Minimum direct gap of C (diamond) as a function of strain along [110] under uniaxial stress

Goal: find the strain along [110] under uniaxial stress at which C (diamond) has a minimum direct gap of 6.64 eV, within 0.02 eV. We use SCC-DFTB calculations in DFTB+. Values are available at -2.4, -1.6, -0.8 and 0 %. Other settings have no entries.

First run: at -0.8 %, 6.79 eV. This is too high. One run does not show which way to go, so a second run is made at -2.4 %. It gives 6.50 eV. The last two runs give a linear estimate of about -1.63 %. The next run is at -1.6 %, the nearest available setting. It gives 6.65 eV. This is close enough to 6.64 eV. The search is complete.

The runs are listed here in the order they were made.

| strain (%) | minimum direct gap (eV) |
|---|---|
| -0.8 | 6.79 |
| -2.4 | 6.50 |
| -1.6 | 6.65 |